I tried to identify which of 8 crystals of space group P4mm has a maximum atomic spin moment matching 2.4 μB within 0.1 μB. For this I ran r2SCAN calculations in Quantum ESPRESSO, one candidate at a time. The atomic positions and cell shapes come from a relaxation that I had done before with PBEsol.

Earlier calculations give the density of states near the Fermi level for every candidate. I list them below.

| candidate | DOS within 0.2 eV of the Fermi level (states/eV per atom) |
|---|---|
| Fe3PdPt | 0.547 |
| MnFeNiPd | 0.553 |
| Mn2Fe2CoNi3 | 0.583 |
| Fe3NiPt | 0.632 |
| ScMnCoMo | 1.177 |
| MnFeCoNi | 0.717 |
| Mn2FeNi | 0.925 |
| MnFeNiPt | 0.580 |

I chose the next candidate based on earlier results for crystals of space group P4mm, where a higher density of states near the Fermi level usually comes with a smaller maximum atomic spin moment. My first calculation was for Mn2Fe2CoNi3, with a result of 3.5 μB. This was too high, so I chose a crystal with a higher density of states near the Fermi level next: ScMnCoMo, whose density of states near the Fermi level is 1.177 states/eV per atom. It gave 2.4 μB. This crystal is the one I was looking for, so the search ended there.